Selecting a crystal by longitudinal speed of sound among crystals with the rock-salt structure that contain carbon

Which of 8 crystals with the rock-salt structure that contain carbon has a longitudinal speed of sound of 4.4 km/s, within 0.1 km/s? The longitudinal speed of sound is calculated with SevenNet-l3i5 in SevenNet, one candidate at a time.

Earlier calculations give the volume per atom for each candidate, as listed below.

```
candidate  volume per atom (Å³)
NbC                       11.43
TaC                       11.25
SiC                        8.31
HfC                       12.57
VC                         9.01
InC                       14.19
ZrC                       13.18
TiC                       10.18
```

Among crystals with the rock-salt structure that contain carbon, a larger volume per atom has mostly gone with a lower longitudinal speed of sound in earlier results. The search uses this as a guide.

The first candidate is ZrC, with a longitudinal speed of sound of 8.1 km/s.

Since the result is too high, InC is chosen for its larger volume per atom (14.19 Å³). It gives 4.4 km/s.

With the target of 4.4 km/s met within the tolerance, this crystal is the one that was looked for.